# Selection of a crystal with a given minimum direct gap from a set of crystals of three elements

A minimum direct gap of 3.46 eV, within 0.20 eV, is sought among 12 crystals of three elements. For this purpose, the candidates are calculated individually with VASP at the mBJ level. Structural relaxation was carried out with PBEsol before the calculations reported here.

For all candidates, the mean atomic mass is available beforehand. The values are listed below.

```
candidate  structure  mean atomic mass (u)
LiNbO3          C2/m                  29.6
Al2SiO5         C2/c                  20.3
LuYO3       P6_3/mmc                  62.4
CsNaSe        P4/nmm                  78.3
HfGe2N4          R3m                  54.3
GaCuO2      P6_3/mmc                  41.3
ZrSiO4        P2_1/c                  30.6
AlCuO2      P6_3/mmc                  30.6
GeSn3O8          R-3                  46.4
NaLiO         P4/nmm                  15.3
Sn3PbTe4       Pm-3m                 134.2
Ga4SbAs3          Cm                  78.2
```

For crystals of three elements, a higher mean atomic mass has been found in earlier results to go mostly with a smaller minimum direct gap, and the selection was guided accordingly.

1. The calculation for LuYO3, chosen as the first candidate, gives 5.25 eV.
2. This result is too high, so a crystal with a higher mean atomic mass is taken next: CsNaSe, with a mean atomic mass of 78.3 u. It gives 3.40 eV.

This is within the tolerance of the target, 3.46 eV, and this crystal is therefore identified as the one sought. The search ended after two runs.